Finding the shear strain between [100] and [001] that gives Cd2SeS (P-4m2) a chosen mean nearest-neighbour distance

We want to find the shear strain between [100] and [001] at which Cd2SeS (P-4m2) has a mean nearest-neighbour distance of 2.544 Å, with a tolerance of 0.001 Å. To do this, we run Stillinger-Weber calculations in LAMMPS at several settings. The calculations can only be run at the following settings: 0, +1.2, +2.4 and +3.6 %.

At 0 %, the starting point, the calculation yields 2.559 Å.

With the starting setting at one extreme and its result too high, the remaining options all lay in one direction. Following that direction, +2.4 % was run next and gave 2.549 Å.

The last two runs define a straight line, and it meets the target at about +3.6 %. Since +3.6 % is the nearest setting we can use, we run there and find 2.543 Å.

The value is within the tolerance, which completes the search after three runs.